Which of 13 crystals of space group Imm2 has a band gap of 1.91 eV, within 0.07 eV? The band gap is calculated for one candidate at a time with LDA in GPAW. Before these calculations, the structures were relaxed with PBE.

Each candidate's mean atomic mass, known in advance, is given below.

```
candidate,mean atomic mass (u)
CoNiPtSi6,53
ZnCd2S3,64
GeSb2Te3S,104
ZnCd2SeS2,72
Cd6SiGeO2,81
Si3Ge3N8,30
Li4NbBi2SbO12,43
SiGeSn2O8,39
ScAlGaN3,31
SrAl2Ga2,56
CdHg4Se4S,126
Al5P4N,27
Mg2Zn2SiSnO8,32
```

In earlier results for crystals of space group Imm2, those with a higher mean atomic mass mostly showed a smaller band gap. Candidates are chosen with this in mind. Starting with Cd6SiGeO2, the result is 0.00 eV. To raise the result, Si3Ge3N8, with a lower mean atomic mass of 30 u, is calculated next: 1.90 eV. The search ends here, as this crystal fulfils the requirement.